For Al2Ga3As5 (I-4m2), the volume per atom is to be brought to 22.850 Å³, within 0.040 Å³, by varying the biaxial strain in the (001) plane. Calculations with GFN1-xTB in tblite 0.8.0 supply the values. Calculations are available only at -2, -1, 0, +1 and +2 %.

Starting at 0 %, the calculation returns 23.066 Å³. It is established that stretching a crystal usually gives it more volume. With the value so far too high, the search continues at -2 %. The result is 22.642 Å³. The last two runs, joined by a straight line, meet the target near -1.0 %. Of the available settings, -1 % is closest. It gives 22.860 Å³. This is within the tolerance, and the search ends.